Finding the right biaxial strain in the (001) plane for a chosen in-plane stress in TiSi2C3 (I-4m2)

The question here is which biaxial strain in the (001) plane brings the in-plane stress of TiSi2C3 (I-4m2) to -7.172 GPa, within 0.600 GPa. We answer it with PET-OMat-S calculations in UPET. The choice is limited to the settings that can actually be calculated, namely -2, -1, +1 and +2 %.

The first run, at +2 %, gives 5.933 GPa. With the current value too high, we can use a simple physical fact. More stretching needs more tensile stress. Following this, the search moves to -1 % and obtains -3.310 GPa. On a straight line through the last two points, the target sits at about -2.3 %. The closest setting available is -2 %, with a result of -6.921 GPa. That is within the tolerance, so the search ends here after three runs.